Searching crystals that contain aluminium for a given estimated Vickers hardness

Which of 10 crystals that contain aluminium has an estimated Vickers hardness of 4.67 GPa? A deviation of up to 0.20 GPa is accepted. The estimated Vickers hardness is computed with PBEsol+D3(BJ) in SIESTA, for one crystal after another.

For each candidate, the volume per atom is already known from earlier calculations. The table shows these values.

```
candidate,structure,volume per atom (Å³)
AlIn5P6,P3m1,24.28
Al2PN,P3m1,14.77
AlGaPN,R3m,14.90
InAlN2,P3m1,12.80
Al3P2N,P3m1,16.65
Al3As2P,Imm2,21.82
Al5As2P3,I-4m2,21.17
AlInP2,P3m1,22.57
AlInAs2,P3m1,25.12
AlSb,zinc blende,28.74
```

In earlier results for crystals that contain aluminium, the volume per atom and the estimated Vickers hardness mostly move in opposite directions. Candidates with a larger volume per atom are therefore expected to have a lower estimated Vickers hardness. This guides the choice. The first calculation is for Al5As2P3. The estimated Vickers hardness is 6.47 GPa. Since the value is too high, the next crystal needs a larger volume per atom. AlInAs2 has a volume per atom of 25.12 Å³. Its calculated value is 4.74 GPa. The sought crystal has been found. No further candidates are checked.